## Control of the volume per atom of InP (zinc blende) through the biaxial strain in the (001) plane

We sought the biaxial strain in the (001) plane at which the volume per atom of InP (zinc blende) reaches 25.714 Å³, within 0.020 Å³. The volume per atom was calculated with PBEsol in VASP. Only -0.75, 0, +0.75 and +1.5 % are available as settings for the runs.

At +0.75 %, the result is 25.566 Å³. It is known that stretching a crystal usually gives it more volume. The result so far was too low, so the next setting was +1.5 %. This gave 25.724 Å³. The target is reached at +1.5 %, with 25.724 Å³. In total we made two runs. The exact value of 25.714 Å³ corresponds to about +1.453 %, interpolated between the runs.